This search looks for the biaxial strain in the (0001) plane that gives AlIn3Cd2O8 (R-3m) a mean nearest-neighbour distance of 2.075 Å. The tolerance is 0.001 Å. Each run uses PET-MAD-S 1.6 in UPET. Only 0, +1.2, +2.4 and +3.6 % can be used. Other settings are not available for runs.

First run: at 0 %, the value is 2.061 Å. The value so far is too low. It is known that stretching a crystal usually moves its atoms apart. The next setting is therefore +1.2 %. It gives 2.069 Å. The last two runs define a straight line. It meets the target near +2.1 %. The run is made at +2.4 %, the nearest setting, and gives 2.075 Å. This lies within the tolerance. The search took three runs.